**Which of the crystals that contain lanthanum has the wanted elastic constant C33?**

The goal is an elastic constant C33 of 318 GPa, within 10 GPa. The candidates are 12 crystals that contain lanthanum. We calculate them one after the other with PET-OMat-S, using UPET.

Here is the mean nearest-neighbour distance for each candidate, taken from earlier calculations.

\begin{tabular}{lr}
\hline
candidate & mean nearest-neighbour distance (Å) \\
\hline
LaYAl4Rh6 (P6/mmm) & 2.6173 \\
LaPd2Si3 (P6/mmm) & 2.6866 \\
LaZrTaO6 (P312) & 2.0711 \\
La2In8Co (P4/mmm) & 3.0796 \\
LaNiAg (P-62m) & 2.8233 \\
LaCeB8C4 (I4/mmm) & 1.7677 \\
LaAlO3 (R-3c) & 2.0354 \\
LaFe3Sn2 (P6/mmm) & 2.7603 \\
LaAl2As2 (P-3m1) & 2.6770 \\
LaZnAuSb2 (P3m1) & 2.8111 \\
LaAl2BiO6 (P4/mmm) & 2.0539 \\
LaFe2BiO6 (R-3) & 2.0666 \\
\hline
\end{tabular}

Earlier results for crystals that contain lanthanum show a pattern. Those with a larger mean nearest-neighbour distance mostly have a lower elastic constant C33. This guides our choice.

First we calculate LaFe2BiO6. Its elastic constant C33 is 172 GPa. The result is too low. Next comes a crystal with a smaller mean nearest-neighbour distance. We take LaCeB8C4 (1.7677 Å) and get 583 GPa. A straight line through the last two results puts the target at a mean nearest-neighbour distance of about 1.9604 Å. Of the crystals left, LaAlO3 comes nearest, with 2.0354 Å. It gives 373 GPa. The value is above the target. So the next crystal should have a larger mean nearest-neighbour distance. LaAl2BiO6 has 2.0539 Å, and it gives 316 GPa. This value is close enough to 318 GPa. We have found our crystal.